**Formation energy as the selection criterion among crystals of space group I4/m that contain sulfur**

Among 8 crystals of space group I4/m that contain sulfur, one with a formation energy of −1.450 eV/atom, within 0.040 eV/atom, was sought. Candidates were calculated one after another with r2SCAN in VASP.

The candidates and their known mean atomic masses are listed below.

```
candidate    mean atomic mass (u)
Ti5S4                        40.8
V5S4                         42.6
Sr2CuSO6                     36.7
Nb5S4                        65.9
Ag4TeS5                      71.9
In6Te2SeS12                  67.0
In6TeSe2S12                  64.7
Mg5TeS4                      37.7
```

Among crystals of space group I4/m that contain sulfur, a higher mean atomic mass had mostly gone with a higher formation energy in earlier results. The search used this as a guide, within crystals of space group I4/m that contain sulfur only.

The first candidate was In6Te2SeS12, with a calculated formation energy of −0.486 eV/atom.

Above target, so the search moved to a lower mean atomic mass: V5S4 (42.6 u) gave −1.047 eV/atom.

Too high. A lower mean atomic mass was sought, and Sr2CuSO6, at 36.7 u, gave −1.877 eV/atom.

Linear estimate of the mean atomic mass at the target: about 39.7 u. Nearest remaining candidate: Ti5S4 (40.8 u). Result: −1.426 eV/atom.

This was the crystal sought, and the search for −1.450 eV/atom ended after four runs.